### Finding a crystal with a wanted volume per atom among crystals that contain cadmium

Among 11 crystals that contain cadmium, which has a volume per atom of 13.70 Å³? We accept a deviation of 0.80 Å³. The volume per atom comes from PET-MAD-S 1.6 calculations in UPET 0.3.1, one candidate at a time. The mean atomic mass of every candidate is known in advance. It is listed below.

<table>
<tr><th>candidate</th><th>structure</th><th>mean atomic mass (u)</th></tr>
<tr><td>CdSb2</td><td>P2_1/m</td><td>119</td></tr>
<tr><td>Tl2CdGeTe4</td><td>I-42m</td><td>138</td></tr>
<tr><td>LiCdAs</td><td>half-Heusler</td><td>65</td></tr>
<tr><td>ScInCdO4</td><td>R3m</td><td>48</td></tr>
<tr><td>CdHg3Te3S</td><td>R3m</td><td>141</td></tr>
<tr><td>Ba3CdF8</td><td>Pm-3m</td><td>56</td></tr>
<tr><td>CdHgTeSe</td><td>R3m</td><td>130</td></tr>
<tr><td>Cd3TeSeS</td><td>Cm</td><td>96</td></tr>
<tr><td>Cd4TeSe2S</td><td>Pm</td><td>96</td></tr>
<tr><td>Cd3Hg2Te4S</td><td>Cm</td><td>128</td></tr>
<tr><td>ZnCdO2</td><td>Cm</td><td>52</td></tr>
</table>

For crystals that contain cadmium, earlier results show that a higher mean atomic mass mostly goes with a larger volume per atom. This guides the choice.

1. First comes Cd4TeSe2S, with a result of 29.42 Å³.
2. This lies above the target. We move to a lower mean atomic mass and pick ScInCdO4 (48 u). It gives 13.69 Å³.

So this crystal is the one. The search took two runs.